The search described here concerns the pressure at which the band gap of Li2Te (antifluorite) attains 4.029 eV, allowing a deviation of 0.007 eV. It relies on calculations with TASK, run in GPAW. The crystal structures used in these calculations had previously been relaxed with r2SCAN. Results can be obtained at 0, 0.5, 1 and 2 GPa, and at no other settings.

At 0 GPa, the first run produces a value of 4.042 eV. Because the initial run employed an extreme setting and its result exceeded the target, the search can continue in one direction only. The setting 1 GPa is taken next and yields 3.960 eV. As the target falls between the results for 0 GPa and 1 GPa, the next calculation is performed at 0.5 GPa, an intermediate setting. It returns 4.005 eV. Between the neighbouring settings 0 GPa and 0.5 GPa the computed value passes through the target of 4.029 eV, but neither calculation comes within the tolerance. The best available result is that of 0 GPa, at 4.042 eV, while a linear estimate between the two places the target near 0.18 GPa.